Tuning the mean nearest-neighbour distance of YNbO4 (P2/c) through the biaxial strain in the (010) plane

The aim of this part of the work was to locate the biaxial strain in the (010) plane for which the mean nearest-neighbour distance of YNbO4 (P2/c) equals 1.969 Å within a tolerance of 0.001 Å. The calculations were carried out with PBEsol in GPAW 26.7.0. Since runs are possible only at -2, -1, 0, +1 and +2 %, the answer is restricted to these values.

The search started from 0 %, which gives a value of 1.958 Å. It is known that stretching a crystal usually moves its atoms apart. As the current result was too low, this pointed to +2 % as the next setting, and the run there gave 1.969 Å. This value lies within the tolerance, so the search was complete after two runs.